# A target effective hole mass among crystals that contain indium

The question: which of 13 crystals that contain indium has an effective hole mass of 2.102 mₑ, within 0.070 mₑ? We calculate the effective hole mass with PBE+D3(BJ) in CP2K, one candidate at a time. The crystal structures had been relaxed beforehand, using PBEsol. Here is the band gap for each candidate, taken from earlier calculations.

```
candidate           band gap (eV)
Al3In2BN6 (P1)                2.4
AlIn5As3P3 (P3m1)             0.4
Al2Ga3InAs6 (P31m)            0.5
Al6GaInAs8 (P1)               1.3
AlGaInP3 (P3m1)               1.2
Ga2InP3 (R3)                  1.0
Zn2Al3InO8 (R-3m)             2.8
Al3InB2N6 (P1)                3.3
Ga3In3As2P4 (Cm)              0.4
Al2GaIn2Sb5 (Cm)              0.4
AlIn4AsP4 (Imm2)              0.8
Al4InAs3P2 (R3m)              0.8
Al3InO6 (R3)                  3.7
```

For crystals that contain indium, earlier results suggest a simple rule: a larger band gap mostly means a larger effective hole mass. We follow it here. Starting with Al3In2BN6, we get 1.825 mₑ. Below the target, so we choose Zn2Al3InO8, whose band gap of 2.8 eV is larger, and obtain 1.765 mₑ. This goes against the rule of thumb: Zn2Al3InO8 takes us further from the target. The band gap is only part of the story, so we keep looking. Since the result is below the target, we pick Al3InB2N6, with a larger band gap of 3.3 eV. Result: 0.930 mₑ. For Al3InB2N6, the value went the wrong way despite the rule of thumb. Clearly the band gap does not decide everything, and the search continues. Since the result is below the target, we pick Al3InO6, with a larger band gap of 3.7 eV. Result: 2.132 mₑ. Close enough to 2.102 mₑ. This crystal is the one we were after.